Which of 13 crystals that contain tungsten has a Fermi velocity of 8.16 ×10⁵ m/s, within 0.20 ×10⁵ m/s, was determined by calculating the Fermi velocity of the candidates one by one with PBE in SIESTA. All calculations were performed on geometries previously relaxed with PBEsol. For each candidate, the mean atomic mass is already known and is given in the table below.

| candidate | mean atomic mass (u) |
|---|---|
| TaNbW2 (P4/mmm) | 160 |
| VWN2 (Pmm2) | 66 |
| AlW (Cmcm) | 105 |
| TaWN2 (P-6m2) | 98 |
| TaAlWMo (F-43m) | 122 |
| W2SiGe (P-6m2) | 117 |
| WB (Cmcm) | 97 |
| WMo (Cmmm) | 140 |
| HfWN2 (P3m1) | 98 |
| Ti3W (P4/mmm) | 82 |
| NbW2 (CdI2 type) | 154 |
| NbW3 (P4/mmm) | 161 |
| TaW2 (Fmmm) | 183 |

For crystals that contain tungsten, earlier results indicate that the Fermi velocity is mostly higher when the mean atomic mass is higher. This relation was applied in selecting the candidates. Initially, WMo was calculated, and its Fermi velocity was found to be 7.82 ×10⁵ m/s. Since the value fell short of the target, NbW2, with a higher mean atomic mass of 154 u, was calculated next, yielding 8.25 ×10⁵ m/s. This crystal matches the target of 8.16 ×10⁵ m/s within the tolerance and was accordingly taken as the result of the search.